# Screening films that contain tantalum for a chosen density of states near the Fermi level

Our task is to find, among 16 films that contain tantalum, a crystal whose density of states near the Fermi level equals 1.53 states/eV per atom within 0.05 states/eV per atom. Calculations with PBEsol in GPAW 26.7.0 are carried out for one candidate at a time. We begin from the values of mean nearest-neighbour distance found in earlier calculations, which are given for each candidate in the table.

| candidate | crystal structure | film | mean nearest-neighbour distance (Å) |
|---|---|---|---|
| TaSiAs(100) | P4/nmm | 7.0 Å | 2.561 |
| Ta2NbSi6(001) | C222 | 19.7 Å | 2.574 |
| TaC(110) | zinc blende | 10.2 Å | 2.038 |
| TaAl(110) | P4/mmm | 6.0 Å | 2.787 |
| TaW3Si8(010) | Cmmm | 11.8 Å | 2.552 |
| Ta2MnB6(11-20) | – | 9 Å, Mn at the surface | 1.941 |
| Ti3Ta2(0001) | – | 12 Å, Ta at the surface | 2.849 |
| TaAl2Pt(010) | Pmc2_1 | 11.3 Å | 2.645 |
| TaSi2C3(11-20) | P3m1 | 5.6 Å | 1.766 |
| Ta3Ga2Si3Ge(001) | – | 13 Å, Ga at the surface | 2.600 |
| ZrTaC2(11-20) | R-3m | 4.8 Å | 2.178 |
| HfTa3(010) | Cmmm | 9.5 Å | 2.801 |
| TiTa2(0001) | P-3m1 | 8.5 Å | 2.662 |
| TaB(001) | – | 8 Å, Ta at the surface | 2.069 |
| Ta2NbGe6(001) | C222 | 6.8 Å | 2.647 |
| Ta9Ga4Pb2(100) | – | 10 Å, Pb at the surface | 2.647 |

Among films that contain tantalum, a larger mean nearest-neighbour distance has mostly gone together with a higher density of states near the Fermi level in earlier results. We use this tendency to choose among the candidates.

The search starts at Ta9Ga4Pb2(100), whose calculated density of states near the Fermi level is 0.61 states/eV per atom. Too low a value calls for a larger mean nearest-neighbour distance. The next candidate is Ti3Ta2(0001), at 2.849 Å, and it yields 1.63 states/eV per atom. Assuming a straight-line relation between the last two results, we arrive at a mean nearest-neighbour distance of about 2.829 Å. Taking HfTa3(010), at 2.801 Å the nearest remaining, we find 1.55 states/eV per atom. The result matches the target of 1.53 states/eV per atom within the tolerance, so this is the crystal we were looking for.